The goal is to find the strain along [001] under uniaxial stress at which the static permittivity of SrCu2O2 (I4_1/amd) comes to 12.6, give or take 0.1. The tool for this is r2SCAN+D4, run in the unnamed code. Runs were possible at a fixed set of values, namely -2, -1, 0, +1 and +2 %.

We start at 0 %. The result is 13.3. So far the value is too high. To learn which way to move, we also run at -1 %. That gives 13.9. A straight line through the last two runs reaches the target at about +1.2 %. The nearest available setting is +1 %, which gives 12.9. Following a straight line through the last two points leads to about +1.6 %. The nearest setting on offer is +2 %, and it yields 12.6. That counts as a match for 12.6. The search stops after four runs.